Matching a target band gap within a set of crystals that contain calcium

We search 11 crystals that contain calcium for a crystal with a band gap of 4.18 eV, accepting deviations up to 0.20 eV. Each candidate is calculated separately with SCAN+rVV10 in VASP 6.6.1. The candidates are listed below together with their mean atomic mass, which is known beforehand.

| candidate | mean atomic mass (u) |
|---|---|
| SrCaTiPtO6 (I-4) | 46.7 |
| CaHF (half-Heusler) | 20.0 |
| CaHF (P-43m) | 20.0 |
| CaHF (P4_222) | 20.0 |
| Ba4CaO5 (I4/m) | 66.9 |
| CaHF (P4/nmm) | 20.0 |
| CaSn2PbO6 (P4/mmm) | 58.1 |
| BaCaSn2O6 (P4/mmm) | 51.1 |
| Ca2TiPtO6 (I4/m) | 41.9 |
| Ca2MgAsN (P4/mmm) | 38.7 |
| Ca2MgSbN (P4/mmm) | 48.0 |

Earlier results for crystals that contain calcium show that those with a higher mean atomic mass mostly have a smaller band gap, and this guides the choice of the next candidate.

The first candidate is Ca2TiPtO6, for which the band gap comes out as 1.40 eV.

Because the last result is too low, we move to CaHF (P-43m), whose mean atomic mass of 20.0 u is lower. The calculation yields 4.09 eV.

That agrees with the target of 4.18 eV closely enough, so this is the crystal in question, and the search stops.